The task is to find, among 16 crystals of space group R3m, one with a Debye temperature of 244.94 K within 10.00 K. Candidates are calculated one after another using PET-OMAD-S in UPET.

From previous calculations we already know the volume per atom of each candidate. These values are collected in the following table.

| candidate | volume per atom (Å³) |
|---|---|
| Cd5Se4S | 27.43 |
| InCdAsS | 26.59 |
| Al3InP4 | 21.62 |
| AgSbTeSe | 24.76 |
| TaZnSb2 | 28.84 |
| Zn2Cd3Se2S3 | 23.77 |
| Si7Ge3Sn4 | 24.22 |
| Sc3GaIn3N7 | 11.51 |
| AlGa3InSb5 | 29.83 |
| InBSbP | 21.44 |
| AlIn4Sb4As | 32.16 |
| Ca4In4SbAs3 | 27.57 |
| TiNbSiC | 13.27 |
| LiAlPI | 25.35 |
| Zr3CN | 14.74 |
| In8SbAs4P3 | 27.89 |

Among crystals of space group R3m, a larger volume per atom has mostly gone with a lower Debye temperature in earlier results. This helps us decide which candidate to try. We start with Al3InP4. Its Debye temperature is calculated to be 417.62 K. Too high. A larger volume per atom should help, so TaZnSb2 is next, with a volume per atom of 28.84 Å³. It gives 53.80 K. The last two results, joined by a straight line, point to a volume per atom near 25.05 Å³. We therefore try AgSbTeSe (24.76 Å³), the nearest remaining candidate, and obtain 192.53 K. From a straight line through the two most recent results, we need a volume per atom of about 23.22 Å³. Zn2Cd3Se2S3, with 23.77 Å³, is the closest of the remaining candidates and gives 235.03 K. That matches the target of 244.94 K within the tolerance, and the search is complete after four runs.